We used VASP with PBE to work out which share of W replaced by Mo gave TiWCN (P3m1) a volume per atom of 10.239 Å³, allowing 0.005 Å³ either way. Only the settings 0, 25, 50, 75 and 100 % are admissible for the calculations.

Our first try was at 25 %, which came out at 10.313 Å³. The value was above the target, but a single point did not show the direction, so we tried 0 % next and got 10.336 Å³. That was the wrong way. The next run was at 50 %, on the opposite side, and came out at 10.288 Å³. The direction was right, but we had not gone far enough. We continued to 75 %, which came out at 10.263 Å³. The linear estimate from the last two runs put the target at about 99 %, so we went to 100 %, the nearest available setting. That gave 10.236 Å³. That fell inside the tolerance, and we were done after five runs.

For reference, this is every run we made, listed in the order we made them.

```
share replaced (%),volume per atom (Å³)
25,10.313
0,10.336
50,10.288
75,10.263
100,10.236
```